We wish to determine the strain along [001] under uniaxial stress that brings the density of CdO (rock salt) to 8.531 g/cm³, to within 0.006 g/cm³. The calculations are made in SIESTA 5.4.2 with LDA. In the present case, a calculation can be run at -4.5, -3, -1.5 and 0 % only.

The first run, at 0 %, gives 8.484 g/cm³. Our result is too low, and we use what is known to decide the next step. As stretching a crystal usually lowers its density, the appropriate setting is -3 %. With it we obtain 8.570 g/cm³. Assuming a straight line through the two most recent points, we expect the target at about -1.6 %. The run at -1.5 %, the nearest available setting, gives 8.529 g/cm³. This is within the tolerance of the target, so the search ends here after three runs.